### The volume per atom of ZrHfSe2S2 (Cm) as a function of strain along [001] under uniaxial stress: locating a target value

For ZrHfSe2S2 (Cm), we look for the strain along [001] under uniaxial stress that gives a volume per atom of 23.30 Å³, accepting a deviation of 0.02 Å³. The runs are done with VASP at the PBE+D3(BJ) level. Keep in mind that calculations are possible at 0, +0.75, +1.5 and +2.25 % and at no other settings.

We start at 0 % and obtain 22.98 Å³.

Known from physics: stretching a crystal usually gives it more volume. With the current value too low, the search moves to +0.75 % and obtains 23.09 Å³.

A straight line through the last two runs reaches the target at about +2.18 %. The nearest available setting is +2.25 %, which gives 23.31 Å³.

This lies within the tolerance around the target of 23.30 Å³, so the search ends after three runs.